The aim is to find the pressure at which ScGaO3 (R32) has a band gap of 6.506 eV, to within 0.040 eV. Each trial setting is calculated with GLLB-SC using GPAW 26.7.0. The crystal structures used here had been relaxed beforehand with PBE. Runs are available at 0, 4, 8 and 16 GPa and at no other settings.

The first run, at 8 GPa, gives 6.703 eV. The result is higher than wanted. Which way to move is not yet known from one run, so the next calculation is at 4 GPa. It gives 6.500 eV.

The result is close enough to the target of 6.506 eV, and no further runs are needed. Interpolation between the runs puts the setting for 6.506 eV itself at about 4.12 GPa.